# Adjustment of biaxial strain in the (100) plane to reach the required volume per atom of NbWS4 (Cm)

The objective was a volume per atom of 17.5 Å³ (tolerance 0.1 Å³) for NbWS4 (Cm), adjusted through the biaxial strain in the (100) plane. Runs were done in VASP with PBE+D3(BJ). Runs were possible only at -1, 0, +1 and +2 %.

The first run, at 0 %, gave 17.8 Å³. It was known that stretching a crystal usually gives it more volume. As the current value was too high, the search moved to −1 %, which gave 17.5 Å³. That value lay within the tolerance, and the search was closed.